The aim was to find the share of Se replaced by S at which the lattice parameter a of BeSe (zinc blende) came to 5.1813 Å, within 0.0200 Å. The runs used PBE in the unnamed plane-wave code. Only a fixed set of settings was available for the simulations: 0, 25, 50, 75 and 100 %.

The initial run was made at 75 % and gave 4.9514 Å. Since the result fell short and a single run said nothing about the direction, 25 % was tried next. It gave 5.1022 Å. Since the last step had not gone far enough, a run at 0 % followed. It gave 5.1778 Å. The value was within the tolerance of the target, which ended the search after three runs.

All of these runs are collected in the following table, in the order they were carried out.

| share replaced (%) | a (Å) |
|---|---|
| 75 | 4.9514 |
| 25 | 5.1022 |
| 0 | 5.1778 |